## On the pressure at which WMoTe2S2 (P3m1) attains a set density

The pressure is to be found at which WMoTe2S2 (P3m1) has a density of 8.182 g/cm³, within 0.050 g/cm³. Calculations are done with rev-vdW-DF2 in VASP. Calculations are possible at 0, 2, 4 and 6 GPa and at no other setting.

A first run at 0 GPa gives 7.717 g/cm³. So far the result is too low. It is known that pressure raises the density. The next setting was therefore 2 GPa, which gave 8.035 g/cm³.

Not far enough yet. Continuing in the same direction, the run at 4 GPa gives 8.275 g/cm³. No setting meets the target. The results for the neighbouring settings 2 GPa and 4 GPa bracket 8.182 g/cm³, yet both fall outside the tolerance. 4 GPa comes closest, at 8.275 g/cm³. A straight line between the two results reaches the target near 3.2 GPa.

All runs described above are listed below in the order in which they were made.

```
pressure (GPa),density (g/cm³)
0,7.717
2,8.035
4,8.275
```